## The minimum direct gap across crystals that contain silicon and the search for a match

Using r2SCAN in VASP 6.6.1, we went through 11 crystals that contain silicon one candidate at a time, looking for one with a minimum direct gap of 0.757 eV, within 0.050 eV. The geometries used throughout were relaxed beforehand with PBEsol, a different method from the one used for the properties.

The mean atomic mass of each candidate is already available, as the following table shows.

| candidate | mean atomic mass (u) |
|---|---|
| BaHg2Si2Se7 (Pc) | 95.62 |
| MgSiN2 (P3m1) | 20.10 |
| SiGe9 (Imm2) | 68.18 |
| MgSiN2 (R3m) | 20.10 |
| Si5Ge (Imm2) | 35.51 |
| Cu2SiO3 (Cmc2_1) | 33.86 |
| CdCu2SiTe4 (I-42m) | 97.25 |
| Na2SiO3 (Cmc2_1) | 20.34 |
| Os2Si3 (Pbcn) | 92.94 |
| SiGe (Pm) | 50.36 |
| WSiGe2O8 (C2) | 40.43 |

In earlier results for crystals that contain silicon, candidates with a higher mean atomic mass mostly had a smaller minimum direct gap, so we let the mean atomic mass steer the search.

We begin with SiGe9, whose minimum direct gap comes out at 0.678 eV. To bring the result up, we pick a crystal with a lower mean atomic mass, namely WSiGe2O8 (40.43 u), and obtain 2.060 eV. Since the value is too high, the next candidate should have a higher mean atomic mass. We chose SiGe, with 50.36 u, and found 0.717 eV. This meets the target of 0.757 eV within the tolerance, so the search ends with this crystal.